## Finding a crystal of chosen formation energy among crystals that contain calcium

This brief searches 11 crystals that contain calcium for a formation energy of −0.46 eV/atom within 0.10 eV/atom. Candidates are calculated one by one with WC in SIESTA.

For each candidate, the volume per atom from earlier calculations is as follows.

```
candidate  structure  volume per atom (Å³)
Ca2Zn2SO3       Pmm2                 13.71
CaYMg4         P-6m2                 26.22
CaHI        P6_3/mmc                 21.48
CaLiGa         P-6m2                 22.45
CaLa2MnO6        R-3                 12.81
Ca2ZrSnO6     P4/mmm                 13.52
Sr2CaSe3       P-3m1                 28.30
CaF2            Pnma                 12.08
CaLiSb        P4/nmm                 24.53
Ca2LaSiP        P4mm                 31.42
BaCaSi4         P2/m                 23.09
```

In crystals that contain calcium, as earlier results show, a higher formation energy mostly accompanies a larger volume per atom. The search uses this as a guide.

1. The first candidate is Sr2CaSe3, with a formation energy of −2.20 eV/atom.
2. Below target. Next is Ca2LaSiP, whose volume per atom is larger, at 31.42 Å³. It returns −0.38 eV/atom.

The search ends with this crystal, which meets the target after two runs.